Calculations at the MACE-MPA-0 level in MACE were used to locate the strain along [100] under uniaxial stress at which TaNO (C2/m) attains a transverse strain of 0.55 %, to within 0.05 %. Runs can be carried out only at -1.6, -0.8, +0.8 and +1.6 %, with no intermediate settings.

The first run, at +1.6 %, gives −0.51 %. So far the value is too low. It is known that a crystal that is stretched in one direction usually shrinks across it, and the search therefore continues with −0.8 %, for which we obtain 0.26 %.

The linear estimate based on the last two runs is about −1.70 %, and the closest setting that can be used, −1.6 %, gives 0.52 %. The value is within the tolerance, which ends the search.

The table below lists all of the runs described above, in the order in which they were carried out.

```
strain (%),transverse strain (%)
1.6,-0.51
-0.8,0.26
-1.6,0.52
```